Calculations with PBE in the unnamed code are used to find the biaxial strain in the (0001) plane at which AlGa2In3As3P3 (P31m) has a density of 4.615 g/cm³, to within 0.007 g/cm³. Calculations are available for -1, -0.5, 0, +0.5 and +1 % only.

A first run at 0 % gives 4.582 g/cm³. So far the value is too low. -1 % is tried next, since stretching a crystal usually lowers its density. It gives 4.654 g/cm³. The target is estimated at about -0.46 % by a straight line through the last two points. A run at -0.5 %, the nearest available setting, gives 4.617 g/cm³. This result lies within the tolerance, so no further runs are made.

All runs described above are listed below in the order in which they were made.

| strain (%) | density (g/cm³) |
|---|---|
| 0 | 4.582 |
| -1 | 4.654 |
| -0.5 | 4.617 |